The task is to find, among 10 crystals that contain gallium, one with an effective electron mass within 0.020 mₑ of 0.290 mₑ. Each candidate requires a separate PBE calculation in SIESTA 5.4.2. The atomic positions and cell shapes come from an earlier relaxation with PBEsol. The table lists the band gap of each candidate as obtained in earlier calculations.

| candidate | band gap (eV) |
|---|---|
| GaAlN2 (R3m) | 2.807 |
| MgGa2O4 (spinel) | 3.336 |
| Al2GaInN4 (P3m1) | 1.097 |
| LaYGa2O6 (P4/mmm) | 3.073 |
| YAl4Ga3N8 (Pm) | 2.419 |
| AlGa5N6 (Cm) | 2.365 |
| GaInS3 (R3c) | 0.407 |
| Ga3In2As3P2 (Cm) | 0.597 |
| Al4GaIn3O12 (R3) | 2.797 |
| GaCdSbS4 (I-4) | 0.834 |

Rule from earlier results, limited to crystals that contain gallium: a larger band gap mostly goes with a larger effective electron mass. This rule guides the choice. Run 1: AlGa5N6, 0.200 mₑ. Since the value lies below the target, LaYGa2O6 is chosen for its larger band gap of 3.073 eV. It yields 0.535 mₑ. From a straight line through the two latest results, the band gap sought is about 2.555 eV, so YAl4Ga3N8, whose band gap of 2.419 eV is nearest among those remaining, is calculated next. It gives 0.252 mₑ. A straight line through the last two results puts the target at a band gap of about 2.507 eV. Of the crystals left, Al4GaIn3O12 comes nearest, with 2.797 eV, and gives 0.297 mₑ. This is the crystal sought. The search is complete after four runs.